Controlling the volume per atom of AlGa3O6 (Cm) with the biaxial strain in the (001) plane

Using Quantum ESPRESSO with PBEsol, we search for the biaxial strain in the (001) plane at which the volume per atom of AlGa3O6 (Cm) equals 10.058 Å³ to within 0.040 Å³. We are restricted here to a fixed set of settings, namely -3, -1.5, 0, +1.5 and +3 %.

We begin at 0 %, which gives 10.240 Å³. We know that stretching a crystal usually gives it more volume. With the current value too high, this points to −3 % as the next setting, and the run there gives 9.848 Å³. Fitting a straight line to the last two points, we expect the target at roughly −1.4 %. The closest available choice, −1.5 %, yields 10.037 Å³. This value is close enough to the target, so the search is finished.